For Zn2TeSe (Pm), the aim is a mean nearest-neighbour distance of 2.4858 Å, within 0.0010 Å. The biaxial strain in the (001) plane is varied, and each setting is calculated with PBEsol in GPAW. The accessible settings are limited to -2.25, -1.5, -0.75 and 0 %.

Starting at -2.25 %, the calculation returns 2.4620 Å.

So far the value is too low. The relevant fact is that stretching a crystal usually moves its atoms apart. Accordingly, -0.75 % is tried next. Its result is 2.4786 Å.

The last two runs define a straight line that meets the target at roughly -0.10 %. The setting 0 % lies closest to this. It gives 2.4861 Å.

The target of 2.4858 Å is thus met within the tolerance. The search ends after three runs.

Table 1 gathers the runs described in this section. Each row corresponds to one run, in the order performed.

| strain (%) | mean nearest-neighbour distance (Å) |
|---|---|
| -2.25 | 2.4620 |
| -0.75 | 2.4786 |
| 0 | 2.4861 |